# Finding the shear strain between [1-100] and [11-20] that gives GaS (P6_3/mmc) its wanted band gap

The task: find the shear strain between [1-100] and [11-20] that gives GaS (P6_3/mmc) a band gap of 3.66 eV, within 0.01 eV. We use PBE0-1/3 in VASP. We use crystal structures that HSE06+D3 relaxed beforehand. The available runs use 0, +1.12, +2.25 and +3.38 %, and nothing lies in between.

The search begins at 0 %, which gives 3.71 eV. The search starts at the end of the available range, but the value there is too high. As a result, every remaining candidate lies on one side, and +2.25 % comes next. It yields 3.61 eV. From a straight line through the last two points, the target lies at about +1.1 %. The nearest setting, +1.12 %, gives 3.66 eV. The result falls within the tolerance, which completes the search.